Search of crystals of space group Amm2 that contain oxygen for a target effective hole mass

Among 11 crystals of space group Amm2 that contain oxygen, one with an effective hole mass of 1.290 mₑ, within 0.050 mₑ, is sought. Calculations use SCAN in VASP 6.6.1, one candidate per run.

For each candidate, band gap is already available from earlier calculations:

| candidate | band gap (eV) |
|---|---|
| Ba3SnO4 | 2.0 |
| BaZr2PbO6 | 4.0 |
| MgZnCd2O4 | 0.9 |
| MgZn3O4 | 1.7 |
| TaSbO5 | 1.9 |
| KScZr2O6 | 3.9 |
| BaZr2SnO6 | 3.6 |
| CaTiO3 | 2.6 |
| KLaZr2O6 | 3.8 |
| KLaHf2O6 | 4.1 |
| MgCd3O4 | 0.7 |

Within crystals of space group Amm2 that contain oxygen, earlier results link a larger band gap to a larger effective hole mass in most cases. The selection relies on this. The first candidate is MgCd3O4, with an effective hole mass of 0.441 mₑ. The last value is too low. Moving to a larger band gap, the next candidate is Ba3SnO4, with 2.0 eV. It gives 0.704 mₑ. The result is below the target, so the next candidate has a larger band gap: CaTiO3, at 2.6 eV. It gives 1.281 mₑ. The target of 1.290 mₑ is met by this crystal, and the search stops here.